Picking out one of the crystals that contain selenium by its transverse speed of sound

Target: a transverse speed of sound of 2.281 km/s, within 0.060 km/s, among 12 crystals that contain selenium. Each candidate is calculated separately with LDA in CP2K 2026.2. Earlier calculations give the volume per atom of every candidate, listed below.

```
candidate	structure	volume per atom (Å³)
CaSe	rock salt	24.609
As4Te4SeS	P2/m	25.038
GaInSe2	P4/mmm	21.945
ZnCd2Se3	Imm2	25.472
Hg2TeSe	R3m	31.000
Ge2SeS	R-3m	19.752
Ca5SeS4	C2/m	22.411
ZnSe	zinc blende	21.822
Ge2TeSe	Pm	23.984
CdSe	wurtzite	27.554
SnPb3Se4	Cmmm	26.659
ZnSnTeSe	P4/mmm	24.109
```

The choice leans on earlier results for crystals that contain selenium, where a larger volume per atom has mostly meant a lower transverse speed of sound. The first run is for Ge2SeS: 3.176 km/s. Too high. Going to a larger volume per atom, I picked Ge2TeSe (23.984 Å³), which gives 2.274 km/s. That is the one. Finished after two runs.